## Finding the biaxial strain in the (10-10) plane that gives ZnHgSe2 (P3m1) a chosen mean nearest-neighbour distance

At which biaxial strain in the (10-10) plane does ZnHgSe2 (P3m1) reach a mean nearest-neighbour distance of 2.5614 Å, within 0.0010 Å? We answer this with MACE-MPA-0 calculations in MACE 0.3.16. Only the settings -1.6, -0.8, 0, +0.8 and +1.6 % are available for runs.

Starting at −0.8 %, the calculation yields 2.5414 Å. The value so far is too low. Since stretching a crystal usually moves its atoms apart, the next run uses +0.8 %, which gives 2.5552 Å. The linear estimate from the last two runs is about +1.52 %. At +1.6 %, the nearest setting available, the result is 2.5615 Å. This lies within the tolerance of the target, so the search ends after three runs.